This search looks among 10 crystals that contain gallium for an elastic constant C13 of 32 GPa, within 2 GPa, calculating one candidate at a time with MACE-MPA-0 in MACE. Earlier calculations give the formation energy for each candidate, as listed below.

```
candidate           formation energy (eV/atom)
GaCuBS4 (I-4)                           −0.395
LaSc2GaO6 (R3)                          −3.204
Sc2AlGa3P5N (P31m)                      −0.524
Ba3Ga2O6 (I4/mmm)                       −2.422
TiGaP (P-62m)                           −0.548
GaIn3Cd2O8 (R-3m)                       −1.642
AlGaInN3 (P3m1)                         −0.563
Ba2NbGaO6 (P4/mmm)                      −2.713
Al3Ga2As3P2 (R3m)                       −0.468
AlGaIn2Se6 (P-6m2)                      −0.491
```

Earlier results for crystals that contain gallium show that those with a higher formation energy mostly have a lower elastic constant C13, and this guides the choice.

1. Starting with TiGaP, the elastic constant C13 comes out as 90 GPa.
2. Since the result is too high, GaCuBS4 is chosen for its higher formation energy (−0.395 eV/atom). It gives 31 GPa.

This is within the tolerance of the target, so this crystal is the one sought.